For CdTe (zinc blende), we search for the pressure that gives a shortest interatomic distance of 2.90 Å within 0.01 Å. The runs use PBE in the unnamed code. Calculations are available only at -2, -1, 0, 0.9, 2.1, 4.5, 15, 22.5 and 30 GPa.

The search begins at 0 GPa, with a result of 2.87 Å. Because pressure usually brings the atoms closer together, a result that is too low points to -2 GPa. That setting gives 2.93 Å.

A straight line through the last two runs reaches the target at about -1.00 GPa. The nearest available setting is -1 GPa. It gives 2.90 Å. The result lies within the tolerance. The search ends after three runs.